Selection among films with (100) faces by ionisation energy

The aim is to identify, among 14 films with (100) faces, a crystal whose ionisation energy is 6.06 eV within 0.09 eV. Candidates are calculated sequentially with PBE, using GPAW 26.7.0. The crystal structures had been relaxed beforehand with PBEsol. The band gap of each candidate is known from earlier calculations and is listed below.

| candidate | crystal structure | film | band gap (eV) |
|---|---|---|---|
| Si5C(100) | I-4m2 | 7.1 Å, H-capped | 0.187 |
| Al2GaAsP2(100) | Imm2 | 11.7 Å | 1.126 |
| GaInAs2(100) | Pmn2_1 | 4.2 Å | 1.637 |
| Ga2InAs2P(100) | I-4m2 | 8.1 Å | 0.900 |
| SiO2(100) | P4_12_12 | 7.6 Å | 5.707 |
| Te8Se(100) | C2 | 14.8 Å | 0.528 |
| TiO2(100) | – | 12 Å, O at the surface | 1.746 |
| GaInO3(100) | C2/m | 12.7 Å | 1.780 |
| Zn2HgTe2Se(100) | Imm2 | 8.6 Å | 1.234 |
| AlGaO3(100) | C2/m | 17.7 Å | 3.287 |
| Al2Ga2P2NCl3(100) | – | 10 Å, N at the surface | 2.202 |
| Li2GeO3(100) | Cmc2_1 | 9.6 Å | 3.827 |
| NbNO(100) | I4_1md | 3.9 Å | 1.878 |
| Al5As4P(100) | I-4 | 17.8 Å | 0.419 |

Within films with (100) faces, earlier results associate a larger band gap mostly with a higher ionisation energy, which guides the choice.

Al2Ga2P2NCl3(100) is calculated first. Its ionisation energy is 6.50 eV. Since the value exceeds the target, the search moves to a smaller band gap and takes GaInAs2(100) (1.637 eV). Its result is 5.05 eV. Joining the two latest results by a straight line gives a band gap of roughly 2.031 eV for the target. Among those left, NbNO(100), with 1.878 eV, lies nearest. Its result is 6.78 eV. As the result lies above the target, TiO2(100) is chosen next for its smaller band gap of 1.746 eV. It yields 6.03 eV. This lies within the tolerance, which identifies this crystal as the one sought.